# Selecting, from crystals that contain phosphorus, a crystal of given minimum optical phonon frequency

Calculations with PBEsol in GPAW are used to find, among 11 crystals that contain phosphorus, a crystal with a minimum optical phonon frequency of 49.21 cm⁻¹, within 3.00 cm⁻¹. The candidates are treated one at a time. For all candidates, the mean atomic mass is known in advance and is given below.

```
candidate,structure,mean atomic mass (u)
SrLiP,P6_3/mmc,42
LiZnP,half-Heusler,34
Co2PBr,P-6m2,57
Ca3SbP,Pmm2,55
CsBe4P3,P4/mmm,33
Al2InSbP2,I-4m2,59
InBPN,P3m1,43
Al2InAsP2,P3m1,51
AlIn4As2P3,Cm,73
In3Sb2P,Imm2,103
ScAlP2,P-4m2,33
```

Earlier results for crystals that contain phosphorus show that those with a higher mean atomic mass mostly have a lower minimum optical phonon frequency. This tendency guides the choice of candidates here.

As the first candidate, Ca3SbP is calculated, yielding a minimum optical phonon frequency of 67.47 cm⁻¹. This value is too high, so a crystal with a higher mean atomic mass is considered next: Al2InSbP2, whose mean atomic mass is 59 u. It gives 67.05 cm⁻¹. The result is above the target, which points to a crystal with a higher mean atomic mass. For AlIn4As2P3, with a mean atomic mass of 73 u, the value obtained is 49.35 cm⁻¹. The result matches the target of 49.21 cm⁻¹ within the tolerance, so this crystal is identified as the one sought.